## Dependence of the mean nearest-neighbour distance of TaVC2 (P-6) on pressure

For TaVC2 (P-6), the pressure is sought that gives a mean nearest-neighbour distance of 2.020 Å, with a tolerance of 0.002 Å. All runs use PBEsol in VASP. The available settings are limited to 0, 5, 10, 15 and 20 GPa, and each run uses one of these.

At 0 GPa the first result is 2.059 Å.
At this stage the result is too high, and pressure usually brings the atoms closer together. Setting 5 GPa is therefore run next. It gives 2.047 Å.
The last two runs, joined by a straight line, place the target at about 16.3 GPa. At 15 GPa, the nearest setting available, the result is 2.027 Å.
On a linear estimate the target lies at about 18.5 GPa. Of the settings available, 20 GPa is nearest. It gives 2.020 Å.
The value is within the tolerance, which ends the search after four runs.